At which biaxial strain in the (001) plane does the maximum zone-centre phonon frequency without LO shift of AlGa5P6 (C222) come to 454.52 cm⁻¹, within 1.00 cm⁻¹? This was determined from r2SCAN calculations in the unnamed plane-wave code. Apart from -2.4, -1.2, 0, +1.2 and +2.4 %, no settings are accessible to the runs.

Starting at +1.2 %, the result is 441.46 cm⁻¹. As the result is too low and the direction is not yet clear from one point, −1.2 % was tried as well. This gives 454.64 cm⁻¹. With this, the tolerance is satisfied and the search was stopped.